Among 10 crystals of space group P4/mmm, one with a mean nearest-neighbour distance of 2.62 Å, within 0.03 Å, was searched for by calculating candidates one by one with PBEsol in SIESTA 5.4.2. The mean atomic mass of each candidate is already known and listed below.

| candidate | mean atomic mass (u) |
|---|---|
| Sr2ScVO6 | 36.71 |
| AlInAu6 | 165.45 |
| KPb | 123.15 |
| TaCo2Rh | 100.43 |
| ZnAl2SiO6 | 24.34 |
| K3TaBi2O9 | 57.35 |
| Ba2ZrTaO6 | 64.28 |
| NbVC2 | 41.97 |
| Mn2CoAu | 91.44 |
| Ti2ZnNi | 54.95 |

Guided by earlier results for crystals of space group P4/mmm, candidates were chosen on the basis that a higher mean atomic mass mostly goes with a larger mean nearest-neighbour distance among them. The first candidate, Sr2ScVO6, gives a mean nearest-neighbour distance of 2.07 Å. The result falls short of the target. Moving to a higher mean atomic mass, we calculated Mn2CoAu (91.44 u) and obtained 2.57 Å. Following the linear estimate of about 96.91 u for the mean atomic mass, the next candidate was TaCo2Rh (100.43 u), which yields 2.60 Å. Since its value matches the target of 2.62 Å within the tolerance, this crystal is the one that was looked for.